# A wanted density for Sr2ZrRuO6 (I4/m), reached by changing the biaxial strain in the (001) plane

The density of Sr2ZrRuO6 (I4/m) should reach 5.746 g/cm³ within 0.010 g/cm³. The biaxial strain in the (001) plane is varied to find the point. Method: MACE-MPA-0, program: MACE. The available settings are -2, -1, 0, +1 and +2 %. No others can be run.

First setting 0 %. The value comes out as 5.710 g/cm³.

The result is too low. From physics, stretching a crystal usually lowers its density. That points to -1 % as the next setting. -1 % gives 5.784 g/cm³.

The search ends without a match. Settings -1 % and 0 % bracket the target of 5.746 g/cm³. Neither is close enough. 0 % comes closest, with 5.710 g/cm³. Interpolating between the two gives about -0.5 %.